Among 15 crystals that contain cadmium, one with an elastic constant C11 of 49.8 GPa, within 6.0 GPa, was sought. The elastic constant C11 was calculated for one candidate at a time with the unnamed code at the r2SCAN level.

The mean nearest-neighbour distance of each candidate is known from earlier calculations and is listed below.

\begin{tabular}{lr}
\hline
candidate & mean nearest-neighbour distance (Å) \\
\hline
Li2CdSiSe4 (I-4) & 2.4002 \\
In2CdO4 (spinel) & 2.1883 \\
YCd3 (Fm-3m) & 3.0875 \\
CdS (P6\_3mc) & 2.5450 \\
Cd4SeS3 (P3m1) & 2.5579 \\
Cd6Se5S (R3) & 2.6104 \\
In2CdSe4 (I-4) & 2.6150 \\
HfCdO3 (R3c) & 2.0869 \\
CdTe (zinc blende) & 2.8396 \\
Zn2CdTe3 (P6\_3mc) & 2.6800 \\
Cd2SnO4 (spinel) & 2.0712 \\
CdTe (R3m) & 2.8392 \\
SrCd (CsCl type) & 3.4987 \\
InCd3 (Cu3Au type) & 3.1810 \\
CdO (zinc blende) & 2.1962 \\
\hline
\end{tabular}

Among crystals that contain cadmium, a larger mean nearest-neighbour distance has mostly been found together with a lower elastic constant C11 in earlier results. The choice of the next candidate is guided by this. The first candidate was Zn2CdTe3, for which an elastic constant C11 of 71.7 GPa was obtained. Since the last result was too high, a candidate with a larger mean nearest-neighbour distance was taken. For CdTe (zinc blende) (2.8396 Å), 51.6 GPa was obtained. This crystal meets the tolerance and is recorded as the result of the search, which required two runs.